The target is a volume per atom of 31.39 Å³ for GeSn3 (P-4m2), with a tolerance of 0.03 Å³. The biaxial strain in the (001) plane is varied between runs, each calculated with PET-OMAD-S in UPET. At settings other than -2.4, -1.6, -0.8 and 0 %, no runs could be done.

A first run is made at 0 %. It gives 31.65 Å³.
The current result is too high, and stretching a crystal usually gives it more volume. This fixes the side on which the next setting is chosen. At -0.8 % the calculation gives 31.41 Å³.
The result therefore agrees with the target of 31.39 Å³ within the tolerance, and no further run is needed.